Finding the strain along a shortest lattice vector under uniaxial stress at which GaInS2 (single layer) reaches a target minimum direct gap

The task is to find the strain along a shortest lattice vector under uniaxial stress at which GaInS2 (single layer) has a minimum direct gap of 3.545 eV, to within 0.007 eV. Each run uses PBE0@PBE in GPAW. The structures used here come from an earlier relaxation with PBE. Runs can only be done at -0.5, 0, +0.5 and +1 %. Nothing in between is available.

The first run, at 0 %, gives 3.495 eV. The value is below the target. To find the direction, a second run is made at +0.5 %, giving 3.449 eV.

The linear estimate from the last two runs puts the target near -0.54 %. We run at -0.5 %, the closest setting, and obtain 3.542 eV. This meets the tolerance, which ends the search after three runs.